# Search over biaxial strain in the (001) plane for a target in-plane stress in CdTe (zinc blende)

At which biaxial strain in the (001) plane does the in-plane stress of CdTe (zinc blende) come to -0.480 GPa, within 0.090 GPa? The question was answered with PBE calculations carried out in GPAW. Runs are available at -2.4, -1.2, +1.2 and +2.4 % and at no other settings, which means the setting in question can only be one of these.

Starting at +2.4 %, the calculation gives 0.871 GPa.
It is known that more stretching needs more tensile stress. With the current value too high, this pointed the search toward -1.2 %, and the run there gave -0.480 GPa.
Since the value is within the tolerance, the search ends at this run, having used two runs in total.